**Which strain along [1-100] under uniaxial stress gives TaN (WC type) the wanted maximum zone-centre phonon frequency without LO shift**

The aim is to find the strain along [1-100] under uniaxial stress at which TaN (WC type) has a maximum zone-centre phonon frequency without LO shift of 520.96 cm⁻¹, to within 0.80 cm⁻¹. Calculations use vdW-DF in SIESTA. We can run the calculation at 0, +0.8, +1.6 and +2.4 %, but not at any other setting.

The search begins at +1.6 %, which gives 509.12 cm⁻¹. This is too low, and one run does not show which way to go. A second run at 0 % gives 521.16 cm⁻¹. The result is close enough to 520.96 cm⁻¹, and no further runs are needed. By interpolation, the setting for exactly 520.96 cm⁻¹ lies near +0.027 %.